At which strain along [100] under uniaxial stress does HfCoNi2Si4 (Pm) have a uniaxial stress of -1.0 GPa? A deviation of up to 0.2 GPa is accepted. The search uses PBEsol calculations run in VASP 6.6.1. Only the settings -2, -1, +1 and +2 % are available for runs.

The search starts at +2 %. The result is 2.1 GPa.

The current value is too high. It is known that more stretching needs more tensile stress. The next setting is chosen on that basis. The run uses -1 %. It gives -1.0 GPa. The condition is fulfilled. No further runs are needed.